The maximum zone-centre phonon frequency without LO shift of La2SeO2 (P-3m1) as a function of strain along [0001] under uniaxial stress

The aim is to find the strain along [0001] under uniaxial stress that brings the maximum zone-centre phonon frequency without LO shift of La2SeO2 (P-3m1) to 371.83 cm⁻¹, to within 0.70 cm⁻¹. Calculations use PBEsol in VASP. The available settings are 0, +0.75, +1.5 and +2.25 %, and runs are limited to these.

Starting at +0.75 %, the calculation yields 380.74 cm⁻¹.

The value is above the target. With only one point, the direction is unclear, so we try +2.25 % and get 372.10 cm⁻¹. The target of 371.83 cm⁻¹ is thus met within the tolerance after two runs.